**The pressure at which N (Immm) reaches a set effective electron mass**

The target is an effective electron mass of 1.782 mₑ for N (Immm), with a tolerance of 0.050 mₑ. The setting varied is the pressure. Each run uses r2SCAN in Quantum ESPRESSO. These calculations start from structures relaxed with HSE06+D3. Calculations are available only at 0, 1.5, 3 and 6 GPa.

The search starts at 0 GPa. The result is 2.288 mₑ.

The first run used an extreme setting. Its value was too high. Only settings on one side remain. The next run uses 1.5 GPa. It gives 1.791 mₑ. The tolerance is met. The search took two runs in total.